**Target mean nearest-neighbour distance in crystals of space group P4/mmm that contain oxygen**

The task is to find, among 15 crystals of space group P4/mmm that contain oxygen, one with a mean nearest-neighbour distance of 2.6030 Å, within 0.0400 Å. Candidates are calculated one by one with PBE+D3(BJ) in CP2K. The following table gives the mean atomic mass, known in advance, for all candidates:

```
candidate  mean atomic mass (u)
Ba2SO                      80.7
Mg2SO                      24.2
BaCdO2                     70.4
Ba2CaPbO                  107.6
Ba2SrPbO                  117.1
Mg3ZnO4                    25.3
BaSr2PbO                  107.2
Cs6IBrO2                  103.6
KLuSn2O6                   54.7
Li6BrClO2                  18.9
AlAuO2                     64.0
LiGaO2                     27.2
K6IBrO2                    47.3
Na6BrClO2                  28.5
BaSrGe2O6                  46.6
```

Earlier work on crystals of space group P4/mmm that contain oxygen links mean atomic mass to mean nearest-neighbour distance. A higher mean atomic mass mostly comes with a larger mean nearest-neighbour distance. The choice of candidates follows this. First comes Mg3ZnO4. The calculated mean nearest-neighbour distance is 2.1181 Å. Too low. Next comes AlAuO2, whose mean atomic mass is higher at 64.0 u. Its result is 2.0142 Å. With AlAuO2, the value went the wrong way. The mean atomic mass alone does not decide the outcome. We go on. Since the result is too low, the next choice is Ba2SrPbO, with a higher mean atomic mass of 117.1 u. The calculation gives 2.9117 Å. By a linear estimate, the target corresponds to a mean atomic mass of about 98.8 u. Among those left, Cs6IBrO2 (103.6 u) is closest. The calculation gives 3.1705 Å. The result for Cs6IBrO2 moved away from the target, against the rule of thumb. So the mean atomic mass is not all that counts. The search continues. Since the result is too high, the next choice is BaCdO2, with a lower mean atomic mass of 70.4 u. The calculation gives 2.6131 Å. Its result lies within the tolerance of the target value, 2.6030 Å. This crystal is the one sought.